The question is at which pressure the band gap of LiInPI (R3m) reaches 0.60 eV, within 0.01 eV. I answered it with PBE+D3(BJ) calculations in CP2K 2026.2. The crystal structures were relaxed beforehand with PBEsol, not with the method used for these values. For this one, runs can be done at 0, 0.5, 1 and 2 GPa and nowhere in between.

The first run, at 0.5 GPa, gives 0.64 eV. Too high, but a single run doesn't show the trend. A second run at 0 GPa gives 0.69 eV. From the last two results, a straight line hits the target at roughly 0.90 GPa. The nearest setting, 1 GPa, gives 0.59 eV. That is within the tolerance, so the search stops here.